To determine the biaxial strain in the (100) plane at which ScAlO3 (Cm) attains a density of 3.594 g/cm³, within 0.006 g/cm³, a series of PET-OMat-S+D3(BJ) calculations was carried out in UPET 0.3.1. Calculations are available only at -1.5, -0.75, 0, +0.75 and +1.5 %, so the search is confined to these settings.

At 0 %, the initial run yields 3.553 g/cm³. Because stretching a crystal usually lowers its density, a result that is too low points to the side of the range where -0.75 % lies, and the run at that setting gave 3.578 g/cm³. From the last two runs, a linear estimate puts the target at roughly -1.23 %. The closest setting that can be used is -1.5 %, where the value is 3.606 g/cm³. Between -1.5 % and -0.75 %, two adjacent settings among those available, the result passes through the target of 3.594 g/cm³ without either one falling within the tolerance. Of these, -1.5 % is closer, at 3.606 g/cm³, and linear interpolation suggests the target would be met at about -1.18 %.